## A target band gap among films with (010) faces

The goal is to find, among 10 films with (010) faces, a crystal with a band gap of 2.252 eV. A deviation of 0.090 eV is accepted. The band gap of each candidate is computed separately with r2SCAN in the unnamed code.

The table below gives the mean nearest-neighbour distance of each candidate, taken from earlier calculations.

| candidate | crystal structure | film | mean nearest-neighbour distance (Å) |
|---|---|---|---|
| Ti5Nb(010) | Cm | 7.1 Å | 2.7292 |
| Nb2AsP(010) | Imm2 | 11.9 Å | 2.5301 |
| YGaIn2N4(010) | Cm | 8.9 Å | 2.0273 |
| SnSiO4(010) | Cmmm | 13.0 Å | 1.8422 |
| Al2GaInSbAs3(010) | Cm | 4.2 Å | 2.4513 |
| InCdAgSe3(010) | Cm | 4.3 Å | 2.5480 |
| LaAs2(010) | P2_1/c | 10.2 Å | 2.6535 |
| Ag2O3(010) | Fdd2 | 12.9 Å | 1.9749 |
| Al3CoRhRu(010) | Amm2 | 8.3 Å | 2.4975 |
| CaF2(010) | Pnma | 8.9 Å | 2.2510 |

For films with (010) faces, earlier results link the mean nearest-neighbour distance and the band gap. Where the mean nearest-neighbour distance is larger, the band gap is mostly smaller. This guides the selection. The first candidate is YGaIn2N4(010). Its band gap comes out as 0.922 eV. Too low, so we move to a smaller mean nearest-neighbour distance. The candidate is SnSiO4(010), at 1.8422 Å. The calculation yields 2.253 eV. SnSiO4(010) meets the target with 2.253 eV. The search took two runs.